Goal: a minimum direct gap of 0.61 eV ± 0.10 eV among 8 crystals that contain silicon. Candidates are calculated one by one (MS2, VASP). The crystal structures were relaxed beforehand with r2SCAN. The mean atomic mass, already known, is listed for each candidate:

| candidate | structure | mean atomic mass (u) |
|---|---|---|
| SiGe | P-3m1 | 50.36 |
| SiSn | wurtzite | 73.40 |
| Si7Ge | R3m | 33.65 |
| MnSiO3 | R-3 | 26.20 |
| Zr2SiGeO8 | I-4 | 34.26 |
| Hf3Si3N8 | P31c | 52.27 |
| Si2Ge | P3m1 | 42.93 |
| Zn2SiGeP4 | Pc | 44.42 |

Earlier results for crystals that contain silicon show that those with a higher mean atomic mass mostly have a smaller minimum direct gap. This guides the choice.

The first candidate is Zr2SiGeO8, with a minimum direct gap of 4.62 eV.

Too high, hence SiSn, with mean atomic mass 73.40 u, which is higher. It gives 0.64 eV.

This is the crystal sought. The search took two runs.